## A worked search: density of states near the Fermi level across films with (100) faces that contain ruthenium

The task is to find a crystal with a density of states near the Fermi level of 0.99 states/eV per atom among 12 films with (100) faces that contain ruthenium. A result within 0.04 states/eV per atom counts. We run PBEsol in the unnamed code, one candidate at a time.

Earlier calculations give the mean nearest-neighbour distance of each candidate. They are listed below.

| candidate | crystal structure | film | mean nearest-neighbour distance (Å) |
|---|---|---|---|
| Nb7Ru(100) | I4/mmm | 9.1 Å | 2.695 |
| Th2Co3RuAs4(100) | – | 8 Å, Ru at the surface | 2.433 |
| LaRu2As2(100) | I4/mmm | 4.2 Å | 2.511 |
| Al4CuRu(100) | I422 | 8.9 Å | 2.501 |
| CoRh2Ru(100) | – | 8 Å, Ru at the surface | 2.530 |
| Sr2NbRuO6(100) | I4/m | 11.1 Å | 2.049 |
| Fe3NiRu(100) | – | 12 Å, Ru at the surface | 2.404 |
| PtRu3(100) | Imm2 | 8.1 Å | 2.577 |
| SrRu2As2(100) | I4/mmm | 6.2 Å | 2.555 |
| YRu2Si2(100) | I4/mmm | 6.2 Å | 2.487 |
| Mn5Fe3Ru2B10(100) | – | 7 Å, Ru at the surface | 1.941 |
| Co2Ru3B10(100) | – | 7 Å, Co at the surface | 1.852 |

In earlier results for films with (100) faces that contain ruthenium, mean nearest-neighbour distance and density of states near the Fermi level mostly rise together. So we pick candidates by their mean nearest-neighbour distance.

Candidate one is Al4CuRu(100), with a result of 0.57 states/eV per atom. To bring the value up, the next candidate has a larger mean nearest-neighbour distance: Nb7Ru(100) (2.695 Å). The result is 0.97 states/eV per atom. This crystal is the one we were looking for.